We screen 12 crystals of space group P4/mmm for a volume per atom of 23.3 Å³, within 0.5 Å³, calculating one candidate after another with revTPSS in VASP 6.6.1.

Each candidate's mean atomic mass is already available, as listed below.

| candidate | mean atomic mass (u) |
|---|---|
| Ge4TeSe2S | 76.02 |
| TiNbC2 | 41.20 |
| ZrTiCN | 41.28 |
| Li2Mg4GaAg | 36.09 |
| NbAl6W | 54.83 |
| Ge2TeS | 76.23 |
| NbVN2 | 42.97 |
| Ta3Al5 | 84.72 |
| TiNbAl6 | 37.83 |
| PbSnS2 | 97.51 |
| MgIn | 69.56 |
| Ti4Nb3Al9 | 44.56 |

The choice is guided by earlier results for crystals of space group P4/mmm: where the mean atomic mass is higher, the volume per atom is mostly larger as well.

Ti4Nb3Al9 comes first and gives 16.0 Å³. The result is too low. Next is Ge4TeSe2S, whose mean atomic mass is higher (76.02 u), giving 22.6 Å³. A linear estimate from the last two results gives a mean atomic mass of about 79.36 u. The closest remaining candidate, Ge2TeS at 76.23 u, yields 23.2 Å³. This lies within tolerance, so this crystal is the one sought.